Among 8 crystals of four elements, which one has an effective hole mass of 1.048 mₑ, within 0.060 mₑ? PBE calculations in CP2K are run for one candidate at a time. The calculations use structures relaxed beforehand with PBEsol. Earlier calculations give the band gap of each candidate:

```
candidate     structure  band gap (eV)
Li2TaNbO6          P4/m           2.06
Sc2Ga2InN5         R-3m           1.61
LiAgP2Se6            C2           0.56
Al3GaInAs5           Pm           0.80
Hf2Si3PbN8           C2           1.57
Al2GaIn2As5          Pm           0.42
Al2Ga2Se3S3          Cm           0.82
Ta2Sn2Pb4O13       Imm2           1.42
```

For crystals of four elements, band gap and effective hole mass mostly rise together: a larger band gap, a larger effective hole mass. This guides which candidate comes next.

Run 1 is LiAgP2Se6. Its effective hole mass comes out as 0.419 mₑ. This is too low. The next candidate is Ta2Sn2Pb4O13, whose band gap is larger, at 1.42 eV. It gives 1.212 mₑ. Too high. Next is a crystal with a smaller band gap, Al2Ga2Se3S3 at 0.82 eV. Result: 0.829 mₑ. The search ended without a match after three runs. The results so far and the search rule place the wanted band gap between 0.82 eV and 1.42 eV. None of the untried candidates falls in that range. The closest result was that of Ta2Sn2Pb4O13, with 1.212 mₑ.